Out of 11 crystals that contain bromine we seek one whose elastic constant C11 is 51.6 GPa to within 2.0 GPa, computing the elastic constant C11 for one candidate at a time with PBE+D3(BJ) in Quantum ESPRESSO 7.5. Before the search starts, the formation energy of the candidates is already available from earlier calculations. The values are collected here.

```
candidate         structure  formation energy (eV/atom)
Ca2BrCl3               P3m1                     -2.4886
Sn2I3Br                P3m1                     -0.8708
Ca2H2BrCl              P4mm                     -1.5972
Zn2BrCl3               P3m1                     -1.1424
Mg2BrCl3               P3m1                     -1.9380
CdGeBr6                  R3                     -0.8324
RbCdBr3    cubic perovskite                     -1.4111
Pb2I3Br                P3m1                     -0.9866
Mg2IBr3                P3m1                     -1.6357
CdSnBr6                  R3                     -0.9678
SnPbBr6                  R3                     -0.9831
```

A guide for the search comes from earlier results for crystals that contain bromine. Within this group, a higher formation energy mostly goes with a lower elastic constant C11.

Starting with Sn2I3Br, the calculated elastic constant C11 is 27.6 GPa. Because the last result falls short of the target, RbCdBr3 is taken next for its lower formation energy of -1.4111 eV/atom. Its result is 52.3 GPa. The result matches the target of 51.6 GPa within the tolerance, and this crystal is the one sought. The search ends after two runs.